A search among crystals that contain phosphorus for a given density

We look for a crystal among 11 crystals that contain phosphorus whose density is 4.394 g/cm³, to within 0.200 g/cm³. Each candidate is calculated in turn with PBEsol, using GPAW 26.7.0.

The following table lists the candidates together with their known mean atomic mass.

| candidate | structure | mean atomic mass (u) |
|---|---|---|
| BaFe2BiP | I4mm | 97.79 |
| ZrZn4As2P2 | P4/mmm | 62.73 |
| Al5As3P2 | Cm | 42.16 |
| LiAg2P | Heusler | 63.41 |
| Ge3P4 | Fd-3m | 48.83 |
| Sc2PBr | P4/mmm | 50.20 |
| AlInSbP | P3m1 | 73.63 |
| Al4Sb2AsP | Pmm2 | 57.17 |
| TaPF | Cmmm | 76.97 |
| AlIn3SbP3 | Aem2 | 73.27 |
| ScCu2PS2 | I4/mmm | 44.52 |

The choice of candidates is guided by earlier results for crystals that contain phosphorus, in which a higher mean atomic mass mostly came with a higher density.

The search begins with ScCu2PS2. Its calculated density is 4.137 g/cm³. This is too low, so a crystal with a higher mean atomic mass is next: Ge3P4, whose mean atomic mass is 48.83 u. It gives 4.228 g/cm³. The search ends with Ge3P4, whose result of 4.228 g/cm³ meets the target after two runs.